For Ta2O5 (Cmmm) we ask which biaxial strain in the (001) plane gives a volume per atom of 14.4 Å³ within 0.1 Å³. The answer comes from a series of r2SCAN calculations carried out in the unnamed code. Our choice is restricted to 0, +0.75, +1.5 and +2.25 %, because these are the only settings at which a run can be done.

We start at 0 % and obtain 13.8 Å³. The value so far is too low. Since stretching a crystal usually gives it more volume, the next run uses +1.5 %, which gives 14.2 Å³. Fitting a straight line through the last two results gives about +2.25 %. The next run is at +2.25 %, as close as we can get, and it gives 14.4 Å³. This matches the target of 14.4 Å³ within the tolerance, so the search stops after three runs.